Search of crystals that contain hafnium for a wanted formation energy

To find a crystal among 11 crystals that contain hafnium with a formation energy of -0.44 eV/atom (within 0.10 eV/atom), I calculated candidates one at a time using PBEsol in VASP. The mean atomic mass is already known for every candidate, as listed below.

```
candidate	mean atomic mass (u)
HfTiFeNiO6 (R3)	43.7
Zr2HfCrF12 (R-3m)	40.1
Hf2TiC3 (P-3m1)	73.5
ZrHf2TaO8 (Amm2)	63.1
Zr2HfCN2 (Imm2)	66.8
HfTa2Nb2N5 (I4mm)	79.6
HfCoNiSi2 (Cmme)	70.5
HfRu2PbO6 (P4/mmm)	68.4
Hf4ZnAl2Ga4Ag (P-1)	101.7
HfNiSi2Ge2 (C2)	73.1
Hf5TiC2N4 (P-3m1)	85.0
```

Earlier results for crystals that contain hafnium show that those with a higher mean atomic mass mostly have a higher formation energy, which helps guide the choice.

1. I began with Hf5TiC2N4 and got a formation energy of -1.66 eV/atom.
2. To bring the value up, Hf4ZnAl2Ga4Ag is next, as its mean atomic mass is higher (101.7 u). The result is -0.41 eV/atom.

This crystal matches -0.44 eV/atom within tolerance, which ends the search.